We search for the pressure that brings the minimum optical phonon frequency of CO2 (rutile) to 141 cm⁻¹ within 3 cm⁻¹, using r2SCAN+rVV10 in the unnamed plane-wave code. The setup permits calculations at 0, 1, 2 and 4 GPa and at no other settings.

At 1 GPa, the first run yields 123 cm⁻¹.
Too low. Since one point does not fix the direction, a second run at 4 GPa follows and yields 150 cm⁻¹.
With the target bracketed by 1 GPa and 4 GPa, the next setting is 2 GPa. It returns 133 cm⁻¹.
No setting meets the tolerance. The target of 141 cm⁻¹ lies between the results for the neighbouring settings 2 GPa and 4 GPa, but neither result comes close enough. The nearer one is 2 GPa, with 133 cm⁻¹, and a straight line between the two results reaches the target at about 2.9 GPa.